The question was which of these 13 crystals of four elements reaches an effective electron mass of 0.46 mₑ, give or take 0.06 mₑ. I worked through them one by one with rVV10 in VASP 6.6.1.

The table below lists the band gap of each candidate, which I took from earlier calculations.

```
candidate,structure,band gap (eV)
H4SeCN2,P-42_1m,3.078
BaMoGeO6,P312,1.551
Pd2SiGeS6,Cm,1.017
Al2GaIn2N5,R3m,0.598
GeBiSb3S7,P3m1,0.433
GeSnSeS,Pmc2_1,0.535
Ca2NbBiO6,Pmm2,1.440
SrMoGeO6,P312,1.763
Al2In2BN5,R3m,0.581
ScAl2In2N5,R3m,0.935
TeH4CN2,Pnma,2.324
Ca2TiSnO6,P4mm,2.000
InBi2SbS6,R3m,0.604
```

The choice was guided by earlier results on crystals of four elements: those with a larger band gap mostly also have a larger effective electron mass.

I began with Ca2NbBiO6 and found an effective electron mass of 2.06 mₑ. Too high. Next I took GeBiSb3S7, whose band gap is smaller (0.433 eV), and got 0.21 mₑ. Following a straight line through the last two results, the target lies at a band gap of about 0.569 eV. The nearest crystal left is Al2In2BN5 (0.581 eV), and its result was 0.16 mₑ. The result for Al2In2BN5 moved away from the target, against the rule of thumb, so the band gap clearly isn't all that counts. I carried on with the search. As the last result was too low, the search moved to a larger band gap and took ScAl2In2N5 (0.935 eV), giving 0.18 mₑ. That was too low. I tried Pd2SiGeS6 next, with a band gap of 1.017 eV, which is larger, and found 0.45 mₑ. So this one fits, and I did not need to look further.